Which biaxial strain in the (001) plane gives RuOsB4 (Pmm2) a mean nearest-neighbour distance of 1.918 Å, within 0.003 Å? We find out by calculation with r2SCAN in the unnamed plane-wave code. Runs are available only at -2, -1, 0, +1 and +2 %.

At +2 %, the first run yields 1.970 Å. At this point the value is too high. A known fact helps here: stretching a crystal usually moves its atoms apart. It points the search toward +1 %. The value for +1 % is 1.952 Å. Fitting a straight line to the last two runs gives about −0.9 %. So the next run is at −1 %. It gives 1.918 Å. That result is close enough to the target of 1.918 Å. The search stops here.